Out of 8 crystals of space group P-3m1 we seek one whose elastic constant C12 is 127 GPa to within 3 GPa, computing the elastic constant C12 for one candidate at a time with PET-OMat-S in UPET. The table below summarises the volume per atom for each candidate, taken from earlier calculations.

```
candidate	volume per atom (Å³)
TlIr2Ge2	18.8
CoCuSn2	18.1
LuScAl2O6	11.0
CoAgSn2	20.3
MnCdTe2	26.8
CoAuSn2	19.9
La2TeS2	30.5
Nb4V2C3	13.2
```

In earlier results for crystals of space group P-3m1, those with a larger volume per atom mostly had a lower elastic constant C12. This trend is used to decide which candidate to try next.

1. Candidate 1 is La2TeS2, giving 49 GPa.
2. Because the last result falls short of the target, CoCuSn2 is taken next for its smaller volume per atom of 18.1 Å³. Its result is 89 GPa.
3. The result lies below the target, which points to a smaller volume per atom. The next candidate is LuScAl2O6, with 11.0 Å³, and it gives 128 GPa.

The result matches the target of 127 GPa within the tolerance, and this crystal is the one sought. The search ends after three runs.